The aim is to find the biaxial strain in the (001) plane at which MnCl2 (R-3m) has a band gap of 1.67 eV to within 0.01 eV. Each run is a PBEsol calculation in GPAW 26.7.0. The geometries come from a prior relaxation with rev-vdW-DF2. Only -3, -2, -1 and 0 % can be used as settings for the runs.

A first calculation at −2 % returns 1.59 eV.
The result falls short of the target. A run at 0 % shows which way to move, giving 1.73 eV.
A straight line through the last two runs reaches the target at about −0.9 %. The nearest available setting is −1 %, which gives 1.67 eV.
This meets the target within the tolerance, which ends the search.

The runs, in the order in which they were made:

<table>
<tr><th>strain (%)</th><th>band gap (eV)</th></tr>
<tr><td>−2</td><td>1.59</td></tr>
<tr><td>0</td><td>1.73</td></tr>
<tr><td>−1</td><td>1.67</td></tr>
</table>